The question is at which pressure the density of Cu3Au (Cu3Au type) reaches 12.55 g/cm³, within 0.06 g/cm³. This is answered by calculations with PBEsol in the unnamed code. Apart from 0, 5, 10, 15 and 20 GPa, no settings are accessible to the runs.

The initial run was done at 5 GPa and yields 12.93 g/cm³. The value so far is too high. Since pressure raises the density, the next run uses 0 GPa, which gives 12.58 g/cm³. This falls within the tolerance, so the search is complete after two runs.